### Screening crystals that contain sulfur by bulk modulus

Which of 10 crystals that contain sulfur has a bulk modulus of 63 GPa, within 1 GPa? We calculate the bulk modulus candidate by candidate with PET-MAD-S 1.6 in UPET.

Earlier calculations give the volume per atom for every candidate, as the following table shows.

```
candidate   structure  volume per atom (Å³)
Zn4HgS5           R3m                20.756
In2CuPS2        I-4m2                22.638
Hg2SeS           R-3m                22.532
Cd4SeS3          P3m1                26.171
Mg6Se5S            Cm                25.742
In2Ag2SeS3         C2                25.347
ZnHgS2           P3m1                22.656
Y2MgGeS6        P-6m2                23.509
Ge3Se2S         P-3m1                21.575
Ge8Te4Se3S       C2/m                24.216
```

Among crystals that contain sulfur, a larger volume per atom has mostly gone together with a lower bulk modulus in earlier results, and the search makes use of this.

For Cd4SeS3, the first candidate, we obtain a bulk modulus of 57 GPa. The result lies below the target. We move to a smaller volume per atom and choose Ge8Te4Se3S (24.216 Å³), which yields 55 GPa. The rule of thumb fails for Ge8Te4Se3S, so more than the volume per atom matters here. We go on with the search. To raise the result, we pick Hg2SeS, whose volume per atom is smaller at 22.532 Å³. The calculation gives 65 GPa. A linear estimate from the last two results places the target near a volume per atom of 22.869 Å³. We take ZnHgS2, the closest remaining candidate at 22.656 Å³, and obtain 63 GPa. That is within the tolerance, so the search has found its crystal.